The question for ZnCdTe2 (R3m) is which biaxial strain in the (0001) plane gives a volume per atom of 30.4 Å³ within 0.1 Å³. Runs with PBE+D3 in CP2K 2026.2 settle it. The available runs cover -3.6, -2.4, -1.2 and 0 % and no other settings.

The search begins at 0 %, which gives 31.8 Å³.

The value so far is too high. Since stretching a crystal usually gives it more volume, the next run moves to -1.2 %. It gives 31.3 Å³.

The straight line through the last two results meets the target at roughly -3.4 %. Running at the nearest setting, -3.6 %, gives 30.4 Å³.

This is within the tolerance, so the search stops here.